This section asks which biaxial strain in the (001) plane gives SrS (rock salt) a density of 3.728 g/cm³, within 0.010 g/cm³. Each run is a PBEsol calculation in VASP 6.6.1. Runs are only possible at the following settings: -1.5, -0.75, 0, +0.75 and +1.5 %.

At +0.75 %, the starting point, the result is 3.677 g/cm³. So far the value is too low. Since stretching a crystal usually lowers its density, the next run moves to the side that this points to, with 0 %, and gives 3.724 g/cm³. This is close enough to the target of 3.728 g/cm³, within the tolerance, and the search ends after two runs.